We require a crystal, from 16 crystals that contain calcium, whose bulk modulus is 121.42 GPa (tolerance 3.00 GPa). Each candidate is calculated in turn with SIESTA 5.4.2 at the WC level. For each candidate, the volume per atom from previous calculations is tabulated below.

| candidate | volume per atom (Å³) |
|---|---|
| Ca3PbO (Pm-3m) | 22.2 |
| CaCdPF (P4/nmm) | 17.8 |
| Ca6SbAsN2 (Fm-3m) | 21.6 |
| SrCaAsBr (P4/mmm) | 28.6 |
| CaLiSb (P4/nmm) | 24.5 |
| CaCuO2 (P4/mmm) | 11.6 |
| SrCaPCl (P4/mmm) | 26.4 |
| Sr2CaPbO (P4/mmm) | 25.4 |
| Ca3AsN (Pm-3m) | 20.9 |
| CaAl2C2 (P2/m) | 14.6 |
| CaMg2Bi2 (P-3m1) | 29.9 |
| CaCuS2 (P4/mmm) | 19.3 |
| CaIn2C2 (P2/m) | 17.9 |
| CaZn3O4 (Amm2) | 13.4 |
| CaFeO2 (P4/mmm) | 11.5 |
| CaTl (CsCl type) | 28.4 |

Earlier results for crystals that contain calcium show that those with a larger volume per atom mostly have a lower bulk modulus. This guides the choice of candidates.

1. Ca6SbAsN2 was calculated first and gives 64.87 GPa.
2. The value falls short of the target. We therefore moved to CaFeO2, whose volume per atom is smaller at 11.5 Å³, and obtained 123.28 GPa.

The result lies within tolerance of the target of 121.42 GPa, so the search closes with this crystal.